To find the biaxial strain in the (001) plane at which GeSnO4 (P2_1/c) has a minimum direct gap of 2.341 eV (within 0.008 eV), calculations were run with HSE06@PBE using GPAW. All crystal structures in this set come from an earlier relaxation with PBE. The settings covered by the runs are -0.5, 0, +0.5 and +1 %. No other settings can be checked with this data.

The search starts at +0.5 %, where the result is 2.387 eV. That is too high, but one result alone does not tell which way to move. So the next run is at -0.5 %, which gives 2.491 eV. Drawing a straight line through the last two results puts the target near +0.94 %. The closest setting that can be used is +1 %, and it gives 2.337 eV. The result is within the tolerance, so the search stops here.

The following table gives each of these runs in turn, in the same order as they were carried out.

```
strain (%)  minimum direct gap (eV)
0.5                           2.387
-0.5                          2.491
1                             2.337
```